The search covers 12 crystals of three elements. Sought: a basal-plane phonon-limited resistivity at 300 K of 10 μΩ cm within 1 μΩ cm, calculated with PBEsol in the unnamed code, one candidate per run.

Candidates and their Drude plasma energy from prior calculations:

| candidate | structure | Drude plasma energy (eV) |
|---|---|---|
| TiTaCu | P4/nmm | 5.3 |
| HfAlC2 | P-6m2 | 5.1 |
| InAu2Sn | P-6m2 | 6.7 |
| ZrNbC2 | P4/mmm | 5.9 |
| Zr2CN | P-3m1 | 4.4 |
| ZrVN | P4/nmm | 5.0 |
| Al3NiCu | P3m1 | 5.7 |
| NiIrRu2 | P3m1 | 6.7 |
| Mo2SbAs | P-6m2 | 4.7 |
| NaZnGe | P4/nmm | 5.0 |
| MgZr2Ti | P4/mmm | 3.7 |
| SrIrGe3 | I4mm | 4.1 |

Earlier results for crystals of three elements show that a higher Drude plasma energy mostly goes with a lower basal-plane phonon-limited resistivity at 300 K. This guides the choice of the next candidate.

Starting with SrIrGe3, the basal-plane phonon-limited resistivity at 300 K comes out as 29 μΩ cm. A higher Drude plasma energy should lower the result. Candidate HfAlC2 (5.1 eV) gives 60 μΩ cm. HfAlC2 does not follow the rule of thumb: its result is further from the target. Other factors besides the Drude plasma energy play a part. Since the value is above the target, InAu2Sn follows, with its higher Drude plasma energy of 6.7 eV. It gives 10 μΩ cm. This crystal is the one sought. Search complete.